The question is which isotropic strain brings the pressure of ZnO (wurtzite) to 33 GPa, with a tolerance of 1 GPa. It is answered with r2SCAN calculations in the unnamed code. Results can be obtained for -5.03, -4.77, -2.94, -0.75 and +0.15 %, and for no setting in between or beyond.

The initial run is at -4.77 %. It gives 30 GPa.

The next run uses -5.03 % and gives 33 GPa. It was chosen because the value so far is too low and compressing the lattice raises the pressure.

This meets the target within the tolerance. The search ends after two runs.